This memo tracks a search: for HgPdPb4 (I422), what strain along [001] under uniaxial stress brings the mean nearest-neighbour distance to 3.0676 Å within 0.0009 Å? Each run uses PBE in Quantum ESPRESSO. Keep in mind that the calculations can only be done at -2, -1, 0 and +1 %.

Our first run is at -2 %. It comes out at 3.0612 Å. So far the result is too low. We know that stretching a crystal usually moves its atoms apart, so that points to 0 % as the next setting. It gives 3.0734 Å. The straight line through the two most recent runs hits the target around -1.0 %. At -1 %, the nearest available setting, we get 3.0674 Å. That result is within the tolerance, which wraps up the search after three runs.